I want to find the pressure at which HfSeS (P3m1) has a minimum direct gap of 2.328 eV, within 0.009 eV. For this, I run G0W0@PBE calculations in ABINIT. For the structures, I used those obtained earlier by relaxation with PBE+D3(BJ). My calculations are restricted to the settings 0, 0.5, 1 and 2 GPa, so I cannot evaluate any value in between.

My first calculation is at 0 GPa, with a result of 2.427 eV. I began at the extreme setting of the range. That result was above the target, which leaves only the settings on one side. With 1 GPa I get 2.326 eV. This is close enough to 2.328 eV, so no further run is needed.